## Biaxial strain in the (10-10) plane and the mean nearest-neighbour distance of Si9Ge5 (R3m)

Calculations with PET-MAD-S 1.6 in UPET show at which biaxial strain in the (10-10) plane the mean nearest-neighbour distance of Si9Ge5 (R3m) comes to 2.3628 Å, within 0.0010 Å. Only the settings -1, -0.5, 0, +0.5 and +1 % are available for runs.

At 0 %, the first run yields 2.3765 Å. The value so far is too high. It is known that stretching a crystal usually moves its atoms apart. The next run therefore used -0.5 % and gave 2.3693 Å. By a linear estimate from the last two runs, the target lies near -0.95 %. The closest setting is -1 %. Its result is 2.3622 Å. The value falls within the tolerance. The search took three runs in all.